We looked for the share of As replaced by P at which Al4SbAs3 (Amm2) has a lattice parameter c of 11.59 Å, to within 0.02 Å, using PBEsol in GPAW 26.7.0. Runs were only possible at 0, 33.3, 66.7 and 100 %.

A first run was made at 66.7 % and gave 11.39 Å. Because the value was too low and one run gave no direction, we made a second run at 33.3 %. It came out at 11.49 Å. The last step went the right way but not far enough, so the next run was at 0 %, further on. It gave 11.60 Å. That result met the target of 11.59 Å, and no further runs were made.